Among 8 crystals of space group I-4m2 that contain sulfur, we look for one with a band gap of 1.194 eV ± 0.060 eV. Candidates are calculated one by one with PBEsol in FLEUR MaX-R8.1. Before these calculations, each structure was relaxed with PBE.

Each candidate's mean atomic mass, known in advance, is given below.

```
candidate  mean atomic mass (u)
Zn4PbS5                    62.9
Pb5Te2S3                  138.7
MgCd2S3                    57.6
Cd2HgSe2S                 102.6
Cd5Te2S3                   91.3
Zn4CdS5                    53.4
GeBiSbS4                   75.9
Cd2PbSe2S                 103.7
```

Guide: among crystals of space group I-4m2 that contain sulfur, earlier results link a higher mean atomic mass with a smaller band gap in most cases.

The first candidate is Zn4CdS5. Its band gap comes out as 1.554 eV. The result is above the target. A higher mean atomic mass is needed, so GeBiSbS4 (75.9 u) comes next and gives 0.000 eV. Drawing a straight line through the last two results gives a mean atomic mass of about 58.6 u. The closest remaining crystal is MgCd2S3, at 57.6 u, with 1.515 eV. Linear estimate from the last two results: mean atomic mass about 61.5 u. The nearest remaining candidate, Zn4PbS5 at 62.9 u, gives 1.221 eV. This crystal meets the target 1.194 eV, and the search ends.